### Data on HfSe2 (CdI2 type): strain along [0001] under uniaxial stress and the resulting density

This section records a search for the strain along [0001] under uniaxial stress that brings the density of HfSe2 (CdI2 type) to 7.321 g/cm³, with a tolerance of 0.020 g/cm³. All runs use optB88-vdW in SIESTA 5.4.2. Calculations are available only at the following settings: -1.5, 0, +1.5 and +3 %.

Starting at +3 %, the result is 7.175 g/cm³. As the result to date is too low, and because stretching a crystal usually lowers its density, the search moves to 0 %. This gives 7.363 g/cm³. The target lies between the results at 0 % and +3 %, so the next run is at +1.5 %, between the two. It gives 7.272 g/cm³. The target of 7.321 g/cm³ is bracketed by the neighbouring settings 0 % and +1.5 %, but neither result lies within the tolerance. The closest is 0 %, which gives 7.363 g/cm³. A linear interpolation between the two results suggests that the target would be reached at around +0.7 %. No setting is therefore selected.

The following table gives each of these runs in turn, in the order in which they were carried out.

| strain (%) | density (g/cm³) |
|---|---|
| 3 | 7.175 |
| 0 | 7.363 |
| 1.5 | 7.272 |